Finding the biaxial strain in the (0001) plane at which CoCuPt (P3m1) reaches a chosen in-plane stress

The question here is at which biaxial strain in the (0001) plane the in-plane stress of CoCuPt (P3m1) reaches -7.7 GPa, within 0.7 GPa. Calculations with PBEsol in VASP 6.6.1 answer it. Since the calculations can only be done at -1.6, -0.8, +0.8 and +1.6 %, the question really comes down to which of these settings gets closest.

At -0.8 %, the starting point, the result is -3.8 GPa. The current result is too high, and more stretching needs more tensile stress. Putting those two together, the next setting to try was -1.6 %. It gave -8.1 GPa. This result is within the tolerance, which ends the search. Exactly -7.7 GPa would lie at about -1.526 %, judging by interpolation between the runs.